Runs with PBE in GPAW are used to pin down the shear strain between [010] and [100] at which the mean nearest-neighbour distance of Si5Ge6Sn (Pm) equals 2.4314 Å, to within 0.0005 Å. The set-up allows 0, +1.8, +3.6 and +5.4 % only, so any answer has to come from one of these.

The first run, at 0 %, gives 2.4402 Å.

Value too high on the first run, at the limit of the range. With only one side left to try, +1.8 % is the obvious next step. It returns 2.4382 Å.

The change was in the right direction but too small, so +3.6 %, further along, is tried next. It gives 2.4350 Å.

By a linear estimate the target sits at about +5.6 %, so the next run is at the nearest available setting, +5.4 %. Result: 2.4311 Å.

Inside the tolerance, so no further runs are needed. Four runs in all.